**Identification of a crystal with a specified band gap among films that contain lead**

The aim is to identify which of 13 films that contain lead has a band gap of 0.725 eV within 0.060 eV. Candidates are calculated one after another with r2SCAN in VASP 6.6.1. Values of mean nearest-neighbour distance from earlier calculations are given for each candidate in the following table.

```
candidate	crystal structure	film	mean nearest-neighbour distance (Å)
SnPb4Te3S2(11-20)	R-3m	8.8 Å	2.87
SnPb2Se3(100)	I4/mmm	4.3 Å	2.82
RhPb(10-10)	P6/mmm	8.2 Å	2.73
PbS(001)	rock salt	5.9 Å	2.66
Pb5SeS4(100)	C2/m	18.5 Å	2.83
Pb6Te5Se(10-10)	P-3m1	11.7 Å	3.05
SnPb2Te2Se(100)	Imm2	8.9 Å	2.91
CdPbTeS(11-20)	R3m	4.2 Å	2.63
Li2GePbS4(100)	I-42m	13.0 Å	2.37
ZnPbS2(11-20)	R3m	5.8 Å	2.40
ZnPbSeS(10-10)	P6_3mc	6.8 Å	2.49
Pb4Te2SeS(010)	C2/m	4.4 Å	2.84
SnPbTe2(110)	P4/mmm	6.4 Å	2.95
```

The choice of candidates is guided by earlier results for films that contain lead, in which a larger mean nearest-neighbour distance mostly goes with a smaller band gap.

As the first candidate, SnPbTe2(110) is calculated, and its band gap comes out as 1.008 eV.

A larger mean nearest-neighbour distance is sought in the next candidate because the last result lies above the target. This leads to Pb6Te5Se(10-10), with 3.05 Å, which gives 0.721 eV.

The target is thereby met within the tolerance, and this crystal is taken as the one looked for.